The aim was to find the biaxial strain in the (0001) plane at which the minimum direct gap of AlAs (wurtzite) reached 1.8 eV within 0.1 eV. This was determined from G0W0@PBE calculations in VASP. Before the properties were calculated, each structure had been relaxed at the PBEsol level. The grid of settings comprised -3, -1.5, 0, +1.5 and +3 % only.

The search began at +1.5 %, where the value was 2.2 eV.

Since the value was above the target and one run gave no indication of direction, a second calculation was performed at +3 %, yielding 1.8 eV.

The value was within the tolerance, and the search was complete after two runs.